Question: for which pressure is the volume per atom of TiWO4 (Cmmm) equal to 10.47 Å³, within 0.02 Å³? I settle it with calculations at the PBEsol level in the unnamed plane-wave code. I can only carry out calculations at 0, 2, 4, 6 and 8 GPa and at no other setting.

The first run, at 0 GPa, gives 10.71 Å³.

With the value too high, I use the fact that pressure lowers the volume per atom and pick 4 GPa next. This gives 10.55 Å³.

The straight line through the last two runs crosses the target at about 6.0 GPa. I therefore calculate at 6 GPa, the nearest setting, which yields 10.48 Å³.

That is close enough to the target of 10.47 Å³, and I stop.